**Selecting from crystals that contain selenium by maximum zone-centre phonon frequency without LO shift**

Among 11 crystals that contain selenium, which one has a maximum zone-centre phonon frequency without LO shift of 419 cm⁻¹, within 8 cm⁻¹? To answer this, we calculate the maximum zone-centre phonon frequency without LO shift with MACE-MPA-0+D3(BJ) in MACE 0.3.16, one candidate after another.

The volume per atom of each candidate is known from earlier calculations. The values are listed below.

| candidate | volume per atom (Å³) |
|---|---|
| PtSn3Se3S5 (Pm) | 22.5 |
| Sc2Te2Se (R3m) | 26.6 |
| AlIn2Se3 (P1) | 28.5 |
| As2Se2O (P4/nmm) | 18.6 |
| InSe (P-6m2) | 30.2 |
| Zn4TeSe3 (Cm) | 24.1 |
| LiIn2AuSe4 (I-4) | 26.3 |
| Zn4Se3S (R3m) | 22.0 |
| Ga4TeSe2S (P3m1) | 25.0 |
| BiSb3Te3Se3 (R3m) | 29.4 |
| SrMnSeO6 (P312) | 12.8 |

The choice is guided by a trend. For crystals that contain selenium, those with a larger volume per atom mostly show a lower maximum zone-centre phonon frequency without LO shift.

1. We begin with PtSn3Se3S5. The result is 319 cm⁻¹.
2. The value is too low. A smaller volume per atom is called for, so As2Se2O comes next (18.6 Å³). The result is 419 cm⁻¹.

The search is complete after two runs. This is the crystal sought.